**Dependence of the volume per atom of WP2 (C2/m) on strain along [010] under uniaxial stress**

The strain along [010] under uniaxial stress at which the volume per atom of WP2 (C2/m) reaches 14.854 Å³, within 0.030 Å³, is sought by calculations with PET-MAD-S 1.6 in UPET 0.3.1. Runs are restricted to -3, -1.5, 0, +1.5 and +3 %.

The search is started at 0 %, where 14.697 Å³ is obtained. Because stretching a crystal usually gives it more volume, and the value so far is too low, the search was moved to +3 %. A value of 14.976 Å³ was found. By linear estimate, the target should be reached at about +1.7 %. The next run is therefore made at +1.5 %, which gives 14.841 Å³. With this, 14.854 Å³ is reached within the tolerance, and no further setting is tried.